Finding the strain along [001] under uniaxial stress that gives NaMnO2 (C2/m) a set volume per atom

The task: find the strain along [001] under uniaxial stress that gives NaMnO2 (C2/m) a volume per atom of 11.29 Å³, within 0.01 Å³. We calculate with PBE in the unnamed plane-wave code. Only a fixed set of settings is available: -0.5, 0, +0.5 and +1 %.

Run one uses 0 % and yields 11.26 Å³.
Here stretching a crystal usually gives it more volume. Our result is too low, so +1 % is the sensible next step. It yields 11.32 Å³.
The last two runs give a linear estimate of about +0.50 %. We choose +0.5 %, the closest setting, and find 11.29 Å³.
This lies within the tolerance of the target, so the search ends.